The aim is to find the isotropic strain that brings the band gap of CdF2 (fluorite) to 2.80 eV, within 0.02 eV. This is done by a sequence of calculations with PBE in the unnamed plane-wave code. The settings open to calculation are restricted to -3, -2, -1.5, -1, -0.5, 0, +0.5, +1, +1.5, +2, +2.5 and +3 %.

A first calculation is made at 0 %, giving 2.92 eV. This value is too high. Since a single run does not show in which direction to proceed, a second run is made at +2.5 %. It gives 2.65 eV.

From a straight line through the two most recent results, the target is expected at about +1.11 %. At +1 %, the closest setting available, 2.81 eV is obtained. The deviation from the target of 2.80 eV is within the tolerance, so the search stops here, after three runs in all.